This part looks for a crystal among 11 films with (001) faces whose ionisation energy is 5.817 eV, with a tolerance of 0.100 eV. Candidates are calculated one after the other with AM05, using SIESTA. For the relaxation of the crystal structures, PBEsol was used, a different method from the one behind these values. The table below lists the band gap of each candidate, taken from earlier calculations.

\begin{tabular}{lrrr}
\hline
candidate & crystal structure & film & band gap (eV) \\
\hline
TaNO(001) & P2\_1/c & 7.7 Å & 1.822 \\
ZrGeSO3(001) & – & 10 Å, S at the surface & 1.065 \\
ZrTiO4(001) & C2/m & 12.9 Å & 2.995 \\
ZrGeO4(001) & – & 10 Å, O at the surface & 3.738 \\
Zr2N2O(001) & – & 8 Å, O at the surface & 1.663 \\
GeSnO4(001) & P-42\_1m & 6.1 Å & 1.250 \\
BiSeCl(001) & Pnma & 15.0 Å & 1.682 \\
HfO2(001) & P2\_1/c & 7.8 Å & 4.237 \\
ZrS2(001) & P2\_1/c & 12.4 Å & 0.963 \\
SiGe(001) & C2/m & 13.4 Å, H-capped & 0.994 \\
Si3Ge2(001) & C2/m & 16.0 Å, H-capped & 0.971 \\
\hline
\end{tabular}

Among films with (001) faces, a larger band gap has mostly been found together with a higher ionisation energy in earlier results, so this helped decide which candidate to try next. Zr2N2O(001) is calculated first, with a result of 5.216 eV. The result lies below the target, so TaNO(001) is tried next, as its band gap is larger (1.822 eV). It gives 6.669 eV. Since the result is above the target, a crystal with a smaller band gap is chosen next. This is BiSeCl(001), whose band gap is 1.682 eV, and it gives 5.835 eV. The result is within the tolerance, which means this crystal is the answer, found after three runs.